The question is which of 8 crystals of space group R-3c has a lattice parameter c of 13.04 Å, within 0.07 Å. The lattice parameter c is calculated for one candidate at a time with AM05 in Quantum ESPRESSO 7.5. For every candidate, the known mean atomic mass is given in the following table.

```
candidate  mean atomic mass (u)
KBiO3                        59
LiBiO3                       53
LaCoO3                       49
YCoO3                        39
MgOsO3                       53
Al2O3                        20
LiOsO3                       49
Lu2O3                        80
```

Among crystals of space group R-3c, a higher mean atomic mass has mostly gone with a larger lattice parameter c in earlier results. The choice of candidates follows this trend.

The first candidate is Lu2O3, with a lattice parameter c of 14.56 Å. Too high. Next comes LiBiO3, whose mean atomic mass is lower, at 53 u, and its result is 14.27 Å. This is too high, so a crystal with a lower mean atomic mass is next: Al2O3, with 20 u. It gives 13.02 Å. With this result, the crystal sought has been found.